For Ba2ZrTiO6 (P4/mmm), find the biaxial strain in the (100) plane that gives a mean nearest-neighbour distance of 2.1781 Å, within 0.0007 Å. Method rigid-ion Morse, program LAMMPS. Runs are possible only at 0, +1, +2 and +3 %.

Beginning at +3 %: 2.1916 Å. So far the value is too high. It is known that stretching a crystal usually moves its atoms apart, so the next run uses +2 % and gives 2.1877 Å.

The last two points, joined by a straight line, give about -0.5 %. Closest available is 0 %, giving 2.1785 Å. The target of 2.1781 Å is met within tolerance, so the search stops here.